This search looks for the thickness of a film with (001) faces that brings the electron affinity of SiO2 (P4_12_12) to 4.659 eV, to within 0.010 eV, using vdW-DF-cx in VASP. The crystal structures used here had previously been brought to equilibrium with PBE. Because runs can only be performed at 5.3, 7.1, 8.8 and 10.6 Å, the question comes down to choosing among these settings.

Starting at 7.1 Å, the calculation returns 4.698 eV. The result lies above the target. To find out which way to go, a second run is made at 10.6 Å, and it gives 4.589 eV. Since the results at 7.1 Å and 10.6 Å bracket the target, the search moves to 8.8 Å, in between them, and obtains 4.653 eV. This result is close enough to the target of 4.659 eV, and the search stops.